Finding the pressure that gives Nb5Si3 (P6_3/mcm) the wanted lattice parameter c

Question: at which pressure does Nb5Si3 (P6_3/mcm) reach a lattice parameter c of 5.2005 Å, to within 0.0040 Å? The answer comes from PBE calculations run in VASP 6.6.1. We only have calculations at 0, 2, 4, 6 and 8 GPa, so those are the settings to choose from.

At 0 GPa, the first result is 5.2729 Å. So far the result is too high. We know that pressure usually shortens the lattice parameters, so the search moves to 2 GPa. That run gives 5.2529 Å.

The last two points, joined by a straight line, hit the target at about 7.2 GPa. At 8 GPa, the nearest setting on offer, the result is 5.1980 Å. This lands within the tolerance around the target of 5.2005 Å, so no further runs are needed.

Here are all the runs described above, in the order they were made.

```
pressure (GPa)   c (Å)
0               5.2729
2               5.2529
8               5.1980
```